Target: a band gap of 2.3 eV, give or take 0.1 eV. Candidates: 11 crystals that contain germanium. Method: r2SCANh in the unnamed code, one crystal per run. All structures were first relaxed with PBEsol. The calculations here then started from them. Known beforehand, the mean atomic mass of the candidates:

\begin{tabular}{lr}
\hline
candidate & mean atomic mass (u) \\
\hline
GeO2 (rutile) & 34.9 \\
GeO2 (P3\_221) & 34.9 \\
HfSiGe2O8 (Pm) & 40.0 \\
GeO2 (Pbcn) & 34.9 \\
GeSn2N4 (P2\_1/m) & 52.3 \\
ScInSiGeO7 (P1) & 33.9 \\
GeO2 (I-42d) & 34.9 \\
ZrSiGe2O6 (Pmm2) & 36.1 \\
GeO2 (P4\_2/mnm) & 34.9 \\
ScGeSbSe4 (I-4m2) & 79.3 \\
ZrHfGe2O6 (Pmm2) & 51.1 \\
\hline
\end{tabular}

For crystals that contain germanium, earlier results point one way: a higher mean atomic mass mostly comes with a smaller band gap. The choice of candidate follows this.

The first run, for ScGeSbSe4, gives 0.4 eV. Since that is too low, we pick a crystal with a lower mean atomic mass, namely GeSn2N4 at 52.3 u. It gives 1.7 eV. On a straight line through the last two points, the target needs a mean atomic mass of roughly 39.8 u. Nearest among those left: HfSiGe2O8, at 40.0 u. It gives 3.4 eV. A straight line through the last two results puts the target at a mean atomic mass of about 48.0 u. Of the candidates left, ZrHfGe2O6 comes nearest, at 51.1 u, and gives 2.3 eV. That settles it. This crystal is the one looked for.